# Search for a specified density in crystals of three elements

Using LDA in VASP, we calculate the density of 13 crystals of three elements one by one until a value of 9.5 g/cm³, within 0.3 g/cm³, is found.

The table below gives the known mean atomic mass for every candidate.

```
candidate         structure  mean atomic mass (u)
Sr3W2O9                R-3c                    55
MgPb2H6              I4/mmm                    49
Mg6SeS5                P3m1                    32
TaMo5N6                C2/m                    62
FeNiB2               Pmn2_1                    34
TaNbN2                 P2/m                    75
VMnS4                  Cmmm                    39
Ga2SiS                I-42d                    50
In4Bi3Sb              P-43m                   151
HfTiGe2                Amm2                    93
ZnPtSb2               P-3m1                   126
BaCuH3     cubic perovskite                    41
W2Se3S                 P3m1                   106
```

Among crystals of three elements, a higher mean atomic mass mostly goes with a higher density, according to earlier results. The search uses this trend.

As the first candidate, BaCuH3 has a density of 6.1 g/cm³. This is below the target, so a crystal with a higher mean atomic mass is next: HfTiGe2, with 93 u. It gives 9.4 g/cm³. This matches the target of 9.5 g/cm³, so the search ends with this crystal.